It was to be found at which share of S replaced by Se the density of BaS2 (C2/c) comes to 4.44 g/cm³, within 0.06 g/cm³. For this, calculations were run with PBEsol in VASP 6.6.1. The settings at which runs are possible are limited to 0, 25, 50, 75 and 100 %.

The search was started at 100 %, where 5.12 g/cm³ was obtained. Since the first run already used an extreme setting and its value came out too high, the search could only continue in one direction. The next run was made at 50 %, which gave 4.56 g/cm³.

The last step went the right way but not far enough, so 25 %, further on, was run next. It gave 4.26 g/cm³. Neither 25 % nor 50 % gives a result within the tolerance, although the target of 4.44 g/cm³ lies between their results and no available setting lies between them. The closest value, 4.56 g/cm³, was obtained with 50 %. The target would be reached at about 40 % on a straight line between the two.